Target: density of states near the Fermi level of 0.257 states/eV per atom, within 0.007 states/eV per atom, among 9 crystals of space group I4/m that contain nitrogen. Method r2SCAN, program VASP 6.6.1, one candidate per run.

From earlier calculations, the mean nearest-neighbour distance is available for every candidate. These values are tabulated below.

```
candidate,mean nearest-neighbour distance (Å)
V4CrN5,2.0116
ZrTi4N5,2.0986
Hf4CrN5,2.1971
HfV4N5,1.9884
Ti4CrN5,2.0934
Zr4HfN5,2.2612
Hf5CN4,2.2522
Ti5CN4,2.1084
Zr4CrN5,2.2136
```

Previous results show that, for crystals of space group I4/m that contain nitrogen, the mean nearest-neighbour distances and densities of states near the Fermi level mostly move in opposite directions: a larger mean nearest-neighbour distance goes with a lower density of states near the Fermi level. The choice was made accordingly.

First run, ZrTi4N5: density of states near the Fermi level 0.415 states/eV per atom. Since the result is too high, Hf5CN4 follows, its mean nearest-neighbour distance being larger at 2.2522 Å. It gives 0.256 states/eV per atom. The crystal sought is therefore this one. No further candidates were examined.